Which of the crystals that contain aluminium has the wanted minimum direct gap

The task is to find, among 11 crystals that contain aluminium, one with a minimum direct gap of 2.9 eV, give or take 0.1 eV. Each candidate is calculated in turn with rSCAN in VASP. These calculations start from structures relaxed with PBE. The mean atomic mass of each candidate is known in advance, as the table shows:

| candidate | mean atomic mass (u) |
|---|---|
| Al2Ga3Sb3P2 (R3m) | 69.0 |
| AlGa2InS6 (Cm) | 47.4 |
| Al2Ga6P7N (Pm) | 43.9 |
| AlGaIn2S6 (P-6m2) | 51.9 |
| Al2Ga3InN6 (P3m1) | 38.5 |
| BaHfAl2O6 (P4/mmm) | 46.6 |
| AlCuO2 (R-3m) | 30.6 |
| BaZrAl2O6 (P4/mmm) | 37.9 |
| BaTiAl2O6 (P4/mmm) | 33.5 |
| LaScAl2O6 (P-3m1) | 33.4 |
| GaAlAs2 (P3m1) | 61.6 |

Among crystals that contain aluminium, a higher mean atomic mass usually goes with a smaller minimum direct gap. The search uses this as a guide.

The first calculation is for BaTiAl2O6. It yields 0.9 eV.

The result is too low. The next pick is AlCuO2, with a lower mean atomic mass of 30.6 u. It returns 2.9 eV.

The result falls within the tolerance. This is the crystal the search set out to find.